# Setting pressure to reach a chosen density in PbSe (CsCl type)

The density of PbSe (CsCl type) is to be brought to 9.42 g/cm³, within 0.04 g/cm³, by adjusting the pressure. All runs use SevenNet-l3i5 in SevenNet 0.13.0. Calculations are available only at the following settings: 0, 2, 4 and 6 GPa.

The run at 2 GPa returns 9.14 g/cm³. At this stage the result is too low. It is known that pressure raises the density. The search therefore moves to 4 GPa, where the value is 9.41 g/cm³. With this result inside the tolerance, the search stops.